## Finding a crystal with a target ionisation energy among films that contain indium

Among 11 films that contain indium, we want one with an ionisation energy of 5.92 eV, give or take 0.05 eV. The calculations use r2SCAN in VASP and treat one candidate per run. Earlier calculations give the band gap of each candidate, listed in the table below.

| candidate | crystal structure | film | band gap (eV) |
|---|---|---|---|
| Ga3In2Sb5(100) | Imm2 | 8.9 Å | 0.86 |
| GaInP2(11-20) | R3m | 8.0 Å | 1.63 |
| In2SbP(11-20) | P3m1 | 8.9 Å | 1.34 |
| In2AgAsSe2(100) | I-4m2 | 4.3 Å | 0.55 |
| ZnIn2Se4(101) | I-42m | 15.3 Å | 1.32 |
| Ga2InP3(110) | Cmc2_1 | 3.9 Å | 2.48 |
| Ga2InAs3(010) | Cmc2_1 | 10.6 Å | 1.17 |
| ScInN2(11-20) | P3m1 | 7.1 Å | 1.62 |
| In3SbAsP(100) | Imm2 | 10.9 Å | 0.78 |
| ZnInAgTe3(010) | Cm | 6.7 Å | 1.26 |
| In3AsPN(010) | Cm | 6.1 Å | 0.95 |

In earlier results for films that contain indium, the ionisation energy has mostly been higher where the band gap is larger, so the band gap serves as a guide for picking candidates.

For the first candidate, ZnInAgTe3(010), the calculation gives 5.30 eV. Since the value is too low, we pick GaInP2(11-20), whose band gap is larger at 1.63 eV. The calculation gives 5.54 eV. The result is below the target. We move to a crystal with a larger band gap, Ga2InP3(110) at 2.48 eV, and obtain 5.91 eV. Its result is within the tolerance, so the search stops here with this crystal as the answer.